Searching over share of Sr replaced by Pb for a target longitudinal speed of sound in SrSe (rock salt)

Here we search for one setting. What share of Sr replaced by Pb brings the longitudinal speed of sound of SrSe (rock salt) to 3.7 km/s? We accept any result within 0.1 km/s. The runs use UPET with PET-OMAD-S. Keep in mind that we cannot pick any setting we like. Runs exist for 0, 25, 75 and 100 % and nothing else.

First try: 0 %. This gives 4.0 km/s. The first run sat at the edge of the available settings. Its result was too high, so every remaining candidate lies on one side. We try 25 % and get 3.7 km/s. This is close enough to the target of 3.7 km/s. We stop here.